# Finding the strain along [001] under uniaxial stress that gives MgO (rock salt) a chosen volume per atom

In this part I wanted to find out at which strain along [001] under uniaxial stress the volume per atom of MgO (rock salt) reaches 9.298 Å³, within 0.010 Å³. To answer this I ran calculations with PBEsol in VASP. Only -1, 0, +1 and +2 % could be used as settings in my runs.

At 0 %, where I began, the value came out as 9.326 Å³. Because stretching a crystal usually gives it more volume, and my value was too high, I tried −1 % next and obtained 9.277 Å³. So the search ended here. The settings −1 % and 0 % are next to each other, and their results bracket 9.298 Å³ without either being close enough. I report −1 % as the closest, with 9.277 Å³. Drawing a straight line between the two results, I estimate that the target would be reached at about −0.6 %.